Finding the biaxial strain in the (100) plane that gives BaSn2PbO6 (Pmm2) a chosen minimum direct gap

At what biaxial strain in the (100) plane does the minimum direct gap of BaSn2PbO6 (Pmm2) come to 1.35 eV, give or take 0.03 eV? This search answers the question with PBE calculations run in GPAW 26.7.0. Runs are available at -1, 0, +1 and +2 % and at no other settings.

The search opens with a run at -1 %, which gives 1.53 eV. With the first run at a limit of the range and its value too high, the remaining choices all lie on one side. The run at 0 % yields 1.35 eV. The result is close enough to the target of 1.35 eV, and no further runs are needed.